Density of SnSe2 (CdI2 type) as a function of strain along [1-100] under uniaxial stress

The aim is to find the strain along [1-100] under uniaxial stress at which SnSe2 (CdI2 type) has a density of 6.052 g/cm³, within 0.006 g/cm³. Method: PBE+D3(BJ) in VASP. The search is limited to -3, -1.5, 0, +1.5 and +3 %, as runs at other settings are not possible.

First run: 0 %, result 5.984 g/cm³. -1.5 % comes next, because stretching a crystal usually lowers its density and the value so far is too low. It gives 6.017 g/cm³.

The last two results, joined by a straight line, hit the target at about -3.1 %. A run at -3 %, the nearest setting, gives 6.053 g/cm³. This is within the tolerance of the target, so the search ends.